# Matching a wanted effective hole mass within crystals that contain zinc

This search looks among 11 crystals that contain zinc for one whose effective hole mass is 0.595 mₑ within 0.030 mₑ, calculating candidates one by one with vdW-DF-cx in SIESTA.

Earlier calculations provide the minimum direct gap for every candidate, as summarised below.

```
candidate           minimum direct gap (eV)
Mg2Zn3O5 (I-4m2)                        1.5
ZnGeO2 (Cmc2_1)                         2.0
MgZnSe2 (P3m1)                          1.7
MgZn3Se4 (P3m1)                         1.5
MgZn3S4 (P3m1)                          2.3
ZnCd3Te2Se2 (Amm2)                      0.5
MgZn4Se2S3 (R3m)                        1.8
Zn4Si2GeSnN8 (P1)                       1.9
MgZn3Te4 (P3m1)                         1.3
ZnSiN2 (P3m1)                           0.7
Li2ZnO2 (P2_1/c)                        2.3
```

For crystals that contain zinc, earlier results indicate that the effective hole mass is mostly larger where the minimum direct gap is larger, and the search made use of this. The search starts with ZnCd3Te2Se2, for which the effective hole mass is 0.157 mₑ. With the result too low, the search moves to MgZn3Te4, whose minimum direct gap of 1.3 eV is larger, and obtains 0.255 mₑ. The result is below the target, so ZnGeO2, with a larger minimum direct gap of 2.0 eV, is calculated next and gives 0.604 mₑ. Its value matches the target of 0.595 mₑ within the tolerance, so this crystal is the one the search was looking for.